Which of 11 arsenic-doped crystals has a substitution energy of 2.0 eV, within 0.4 eV? To answer this, the substitution energy was calculated one candidate at a time using r2SCAN in the unnamed code. Earlier calculations provide the distance to the site's neighbours of all the candidates, and these values are collected in the following table.

```
candidate  crystal structure                      defect  mean distance to neighbours (Å)
MgGeN2                Pna2_1  As-doped, cell of 32 atoms                           2.3630
Ti2CuSb3               P-4m2  As-doped, cell of 24 atoms                           2.7291
Ta3S5                     P1  As-doped, cell of 32 atoms                           2.5767
TaNO                  P2_1/c  As-doped, cell of 24 atoms                           2.3337
SiSn                    Ama2  As-doped, cell of 32 atoms                           2.5134
BaTiO3                  Amm2  As-doped, cell of 40 atoms                           2.3817
Mg3BN3              P6_3/mmc  As-doped, cell of 56 atoms                           2.3743
Sc4C3                  I-43d  As-doped, cell of 28 atoms                           2.5248
Ga2S3                   P6_1  As-doped, cell of 30 atoms                           2.4205
Sc3GeN2             P6_3/mmc  As-doped, cell of 36 atoms                           2.5066
FeGe2                 I4/mcm  As-doped, cell of 24 atoms                           2.9263
```

Among arsenic-doped crystals, previous results suggest that when the distance to the site's neighbours is larger, the substitution energy is mostly lower, so this relation was used to select candidates.

1. The first calculation was done for As-doped Sc3GeN2, and the result is 3.3 eV.
2. The result is too high, which points to a larger distance to the site's neighbours. The next candidate is therefore As-doped Ta3S5, with a distance to the site's neighbours of 2.5767 Å, and it gives 2.2 eV.

That is within the tolerance, which identifies this crystal as the one being searched for.